Which crystal should we pick? The candidates are 13 crystals of space group R3m. The goal is a minimum direct gap of 1.06 eV, within 0.10 eV. We compute the minimum direct gap of each candidate separately, with r2SCAN in VASP. Keep in mind where the structures come from. They were relaxed earlier with PBEsol. We already know the mean atomic mass for every candidate. Here it is:

| candidate | mean atomic mass (u) |
|---|---|
| Al3Ga4InSb8 | 90.5 |
| MgSc2O4 | 25.5 |
| AlGa3As2P2 | 56.0 |
| CsPbCl3 | 89.3 |
| MgZnTe2 | 86.2 |
| MgScGaO4 | 29.0 |
| Si2Ge3 | 54.8 |
| Y3Sc3InN7 | 43.9 |
| MgZn2BeS4 | 36.5 |
| ScInN2 | 46.9 |
| Al2B3As5 | 46.1 |
| Ge5Te4Se | 95.3 |
| AlBiO3 | 56.8 |

For crystals of space group R3m, past results show a trend. When the mean atomic mass is higher, the minimum direct gap is mostly smaller. We let this guide the search. Candidate one is MgScGaO4, with a result of 3.92 eV. Too high, so the next pick has a higher mean atomic mass. That is CsPbCl3, at 89.3 u, and it comes out at 2.33 eV. Since the value exceeds the target, the next candidate should have a higher mean atomic mass. This is Ge5Te4Se, at 95.3 u, which yields 1.03 eV. That does it. Ge5Te4Se gives 1.03 eV and meets the target of 1.06 eV, after three runs.